Screening crystals that contain zinc by elastic constant C11

Search among 13 crystals that contain zinc for an elastic constant C11 of 199 GPa, within 6 GPa. Each candidate is calculated separately with MACE-MPA-0, using MACE 0.3.16. The following table lists the formation energy of each candidate, known from earlier calculations.

| candidate | formation energy (eV/atom) |
|---|---|
| Zn2AgBO4 (I-42m) | −1.573 |
| Sc3ZnGaCdO8 (R3m) | −2.703 |
| ZnGaAgPt (F-43m) | −0.159 |
| Zn3SiS (P3m1) | −0.086 |
| ZnBe3Te2S2 (R3m) | −0.571 |
| Y2ZnRh (P4/mmm) | −0.619 |
| MgZn4SnO6 (P3m1) | −1.665 |
| Zn2GaNi3 (P4/mmm) | −0.301 |
| EuZnCdP2 (P3m1) | −0.657 |
| Zn2Cd2GeSn3O12 (R3) | −1.614 |
| Zn2SeO (P-4m2) | −1.027 |
| Zn4TeSe3 (P-43m) | −0.644 |
| ScZn3InO6 (R3m) | −2.039 |

In earlier results for crystals that contain zinc, the formation energy and the elastic constant C11 mostly move in opposite directions: a higher formation energy, a lower elastic constant C11. This trend guides the search among the candidates.

First candidate: Zn2SeO, with 135 GPa.

The value is below the target. The next candidate, ScZn3InO6, has a lower formation energy of −2.039 eV/atom and yields 204 GPa.

This is the crystal that was looked for. The search took two runs.